Exercise: which of 8 crystals of space group P6_3/m has a minimum optical phonon frequency of 71 cm⁻¹, within 5 cm⁻¹? The minimum optical phonon frequency is calculated with PBEsol in VASP, one candidate at a time. The candidates, with their known mean atomic mass:

| candidate | mean atomic mass (u) |
|---|---|
| ScH3O3 | 14 |
| Ge3N4 | 39 |
| ScCl3 | 38 |
| SiP2O7 | 20 |
| YCl3 | 49 |
| LaCl3 | 61 |
| LaI3 | 130 |
| Si3N4 | 20 |

For crystals of space group P6_3/m, earlier results show that those with a higher mean atomic mass mostly have a lower minimum optical phonon frequency, so the choice follows mean atomic mass. The search begins with Ge3N4, giving 106 cm⁻¹. This is too high, so a crystal with a higher mean atomic mass comes next: LaCl3, with a mean atomic mass of 61 u. It gives 83 cm⁻¹. Too high, so the next pick has a higher mean atomic mass: LaI3, 130 u, giving 54 cm⁻¹. The results so far and the rule guiding the search place the mean atomic mass of the wanted crystal between 61 u and 130 u. No untried candidate lies in this range, so the search ends without a match. The closest result was that of LaCl3, at 83 cm⁻¹.